### Target minimum direct gap among crystals of two elements

This section searches 10 crystals of two elements for a minimum direct gap of 3.5 eV ± 0.1 eV. Calculations use PBE0@PBE in GPAW, one candidate at a time. Before the property calculations, each structure was relaxed with PBE.

Mean atomic mass is already known for each candidate:

| candidate | structure | mean atomic mass (u) |
|---|---|---|
| TeO2 | P2_12_12_1 | 53 |
| Ag2S | Pn-3m | 83 |
| YF3 | Pnma | 36 |
| PbSe | rock salt | 143 |
| SnO2 | Pa-3 | 50 |
| CdSe2 | Pa-3 | 90 |
| Y2O3 | P2_1/m | 45 |
| WO3 | P6/mmm | 58 |
| InP | R-3m | 73 |
| BP | zinc blende | 21 |

For crystals of two elements, earlier results indicate that the minimum direct gap is mostly smaller where the mean atomic mass is higher. Candidates are selected accordingly.

First calculated: TeO2, with a minimum direct gap of 5.1 eV. The value is too high. InP, whose mean atomic mass is higher at 73 u, is calculated next and gives 1.7 eV. A straight line through the last two results puts the target at a mean atomic mass of about 62 u. Of the candidates left, WO3 comes nearest, at 58 u, and it gives 3.5 eV. The result matches 3.5 eV, so this crystal is the one sought. The search ends after three runs.